**Dependence of the mean nearest-neighbour distance of NbV3O8 (Cmmm) on the shear strain between [001] and [100]**

For NbV3O8 (Cmmm), the shear strain between [001] and [100] is varied until the calculated mean nearest-neighbour distance equals 1.9302 Å within 0.0010 Å. All runs use SCAN in VASP 6.6.1. Calculations are available only at the settings 0, +2.25, +4.5 and +6.75 %.

The initial run is made at 0 % and gives 1.9417 Å. First run: extreme setting, value too high. Only the settings on one side remain, so +2.25 % comes next. Result: 1.9298 Å.

That result is within the tolerance, and the search is complete after two runs. If the results are interpolated, the setting that gives exactly 1.9302 Å is about +2.17 %.